### The thickness of a film with (110) faces that gives InAs (zinc blende) a chosen minimum direct gap

This entry finds the thickness of a film with (110) faces at which the minimum direct gap of InAs (zinc blende) reaches 1.44 eV, within 0.02 eV. Calculations with HSE06 in VASP supply each value. The crystal structures come from an earlier relaxation with a different method, PBE. Only the settings 6.6, 8.8, 10.9 and 13.1 Å are available for this search.

The initial setting is 10.9 Å, and the result is 1.18 eV.

This is below the target. One run does not show which way to move, so a second run follows at 13.1 Å. It gives 1.08 eV.

Reversing direction, the search tries 6.6 Å, which yields 1.44 eV.

The search stops at 6.6 Å, which gives 1.44 eV and so meets the target. It needed three runs.